We look for the pressure at which Ge4SnTe5 (I4/mmm) has a lattice parameter c of 30.05 Å. A result within 0.06 Å of this counts as a match. All runs use PET-OMat-S in UPET. We cannot choose any setting we like here. The only ones we can run are 0, 2, 4 and 6 GPa.

The first run, at 0 GPa, gives 30.51 Å. The value so far is too high. We know that pressure usually shortens the lattice parameters, so the next setting should lie on the side this points to. We try 4 GPa, which gives 29.66 Å. The last two runs define a straight line, and that line reaches the target near 2.2 GPa. The closest setting on offer is 2 GPa. It gives 30.03 Å. That result lies within the tolerance, and we can stop here. The search took three runs.